The question is at what biaxial strain in the (001) plane the volume per atom of SnO2 (rutile) reaches 11.550 Å³, to within 0.030 Å³. It is answered by calculations with PBEsol in VASP. Runs can only be done at -4.5, -3, -1.5 and 0 %. Nothing in between is available.

First run at -3 %: 11.768 Å³. -4.5 % was chosen next because stretching a crystal usually gives it more volume and the last value was too high. It comes out at 11.564 Å³. Inside the tolerance, so no further runs are needed. Two runs in all.